Screening films that contain phosphorus by electron affinity

Calculations with HSE06@PBE in GPAW 26.7.0 are run on 11 films that contain phosphorus, one after the other, until one has an electron affinity of 4.176 eV within 0.020 eV. The crystal structures were relaxed beforehand with PBE.

For each candidate, the band gap from earlier calculations is shown in the table.

| candidate | crystal structure | film | band gap (eV) |
|---|---|---|---|
| Al3AsP2(100) | Imm2 | 11.8 Å | 1.90 |
| Al2InP2N(010) | – | 12 Å, N at the surface | 1.07 |
| Al2GaAs2P(010) | Imm2 | 6.0 Å | 1.12 |
| Al2GaIn2P5(010) | Cm | 4.0 Å | 2.73 |
| Ga3As2P(010) | Imm2 | 12.0 Å | 1.65 |
| GaAlP2(11-20) | R3m | 11.7 Å | 1.92 |
| GaInAsP(010) | Pmc2_1 | 21.5 Å | 1.16 |
| GaP(10-10) | wurtzite | 13.4 Å | 2.07 |
| Al2Ga4Sb4AsP(010) | – | 9 Å, P at the surface | 1.25 |
| AlP(110) | zinc blende | 11.7 Å | 2.01 |
| GaInP2(11-20) | R3m | 8.1 Å | 2.04 |

Among films that contain phosphorus, earlier results link a larger band gap to a smaller electron affinity in most cases. We use this to choose.

The first candidate is GaInAsP(010). Its electron affinity comes out at 4.015 eV.

To bring the value up, a crystal with a smaller band gap is chosen. This is Al2InP2N(010) (1.07 eV), which gives 4.168 eV.

This is the crystal sought. The search ends after two runs.